At which strain along [001] under uniaxial stress does the density of MnFeCo2Ni4 (Pmm2) come to 8.906 g/cm³, within 0.005 g/cm³? Calculations with PBEsol, carried out in the unnamed plane-wave code, are used to answer this. Runs are possible at 0, +1.2, +2.4 and +3.6 %, and at no intermediate or other setting.

A first run is made at 0 %. It gives 9.011 g/cm³.

The result so far is too high, and since stretching a crystal usually lowers its density, the setting +2.4 % is the appropriate next step. It gives 8.945 g/cm³.

A linear estimate from the last two results places the target at about +3.8 %. The closest setting available, +3.6 %, gives 8.908 g/cm³.

The target is thus met within the tolerance, and the search concludes after three runs.